**Finding the share of S replaced by Cl at which CsAg3S2 (C2/m) reaches a target lattice parameter c**

I search for the share of S replaced by Cl that brings the lattice parameter c of CsAg3S2 (C2/m) to 9.11 Å ± 0.02 Å, calculating with PBEsol in the unnamed plane-wave code. Available settings: 0, 8.33, 12.5 and 25 %. Calculations at other settings are not possible.

I start at 0 % and obtain 8.97 Å.

My first run used the setting at one end of the range, and its result came out too low. That leaves only settings on one side, so I ran 12.5 % next, which gives 9.10 Å.

That is within the tolerance, so the search ends here.